# A target maximum zone-centre phonon frequency without LO shift among crystals that contain gallium

The task is to find which of 11 crystals that contain gallium has a maximum zone-centre phonon frequency without LO shift of 1118.3 cm⁻¹, within 40.0 cm⁻¹. The maximum zone-centre phonon frequency without LO shift is calculated with PBE in VASP 6.6.1, one candidate at a time. What we know in advance is the mean atomic mass of each candidate, shown in the table below.

\begin{tabular}{lrr}
\hline
candidate & structure & mean atomic mass (u) \\
\hline
GaAgTe2 & I-42d & 108.20 \\
AlGa2In3P6 & P31m & 58.06 \\
AlGaSbN & Pmm2 & 58.12 \\
Ga3SbAs2 & P3m1 & 80.13 \\
ScAlGa2N4 & P-42m & 33.43 \\
GaBO3 & R-3c & 25.71 \\
GaPO4 & P3\_121 & 27.45 \\
Ga4Sb2AsP & Cm & 78.54 \\
Ga2AuPd & Heusler & 110.71 \\
ZrGa & WC type & 80.47 \\
GaNi2As & Pmc2\_1 & 65.51 \\
\hline
\end{tabular}

The choice is guided by what earlier results show for crystals that contain gallium: a higher mean atomic mass usually comes with a lower maximum zone-centre phonon frequency without LO shift.

First we calculate GaBO3, which gives 1205.4 cm⁻¹. The result lies above the target. We therefore turn to a crystal with a higher mean atomic mass, namely ScAlGa2N4 (33.43 u), and obtain 679.8 cm⁻¹. A straight line through the last two points meets the target at a mean atomic mass of about 26.99 u. The nearest candidate left, GaPO4 with 27.45 u, gives 1133.3 cm⁻¹. This crystal is therefore the one we were looking for.